Candidates from crystals of space group Fm-3m with a required band gap

We look for a crystal among 13 crystals of space group Fm-3m whose band gap is 7.0 eV, to within 0.3 eV. Each candidate is calculated in turn with mBJ, using VASP 6.6.1. Before these calculations, all structures were relaxed with PBE.

Known values of the mean atomic mass for the candidates are collected in this table.

| candidate | mean atomic mass (u) |
|---|---|
| Cs2NaGaF6 | 47 |
| NaYZr2O6 | 39 |
| ScTaPb2O6 | 74 |
| Rb2SnI6 | 117 |
| Ba2TiPbO6 | 63 |
| ScPb2BiO6 | 76 |
| Ba2TiSnO6 | 54 |
| Cs2KGaF6 | 49 |
| YF3 | 36 |
| Cs2RbGaF6 | 53 |
| K2TaNbO6 | 45 |
| Cs2GaTlF6 | 65 |
| K2ReI6 | 114 |

Earlier results for crystals of space group Fm-3m show that those with a higher mean atomic mass mostly have a smaller band gap. This guides the choice of the next candidate.

For ScPb2BiO6, the first crystal calculated, the result is 2.5 eV. To bring the value up, we go to a lower mean atomic mass. The candidate YF3, at 36 u, gives 6.8 eV. Since this is within the tolerance of the target, no further crystals need to be examined.